**Biaxial strain in the (100) plane needed for a chosen maximum zone-centre phonon frequency without LO shift in WSi2 (I4/mmm)**

At which biaxial strain in the (100) plane does the maximum zone-centre phonon frequency without LO shift of WSi2 (I4/mmm) reach 420.52 cm⁻¹, within 1.00 cm⁻¹? We answer this with MACE-MPA-0 calculations in MACE. The available settings are -1.5, -1, -0.5 and 0 %. No other settings can be run.

The first run, at 0 %, gives 407.29 cm⁻¹. The first run used an end setting and gave a value that was too low. Only settings on one side remain. The next is −0.5 %, which gives 413.95 cm⁻¹. A straight line through the last two points gives about −0.99 %. The nearest available setting is −1 %. It yields 420.90 cm⁻¹. That is close enough to 420.52 cm⁻¹. The search stops after three runs.